Finding the pressure that gives N (C2/c) a chosen change in volume per atom

At what pressure does the change in volume per atom of N (C2/c) reach -27.84 %, to within 0.80 %? We answer this with calculations using r2SCAN+D3(BJ) in VASP 6.6.1. The choice is restricted to 2, 4, 6 and 8 GPa, since these are the only settings at which a run can be made.

The search opens with a run at 8 GPa, which gives -36.11 %. An extreme setting was used first, and it produced a value below what we want. The search can only go one way from there. The next run, with 4 GPa, gives -27.71 %. This meets the tolerance, and no further runs are needed.